**Effect of strain along [0001] under uniaxial stress on the density of GaInSb2 (R3m)**

The strain along [0001] under uniaxial stress at which GaInSb2 (R3m) attains a density of 5.341 g/cm³, within 0.005 g/cm³, is sought through calculations with PBE in VASP. Results are available solely for -1, 0, +1 and +2 %.

Run one, at +2 %, gives 5.278 g/cm³. It is known that stretching a crystal usually lowers its density. As the value obtained so far is too low, 0 % is chosen next and yields 5.342 g/cm³. This meets the target within the tolerance and concludes the search. The exact target of 5.341 g/cm³ corresponds, by interpolation, to about +0.03 %.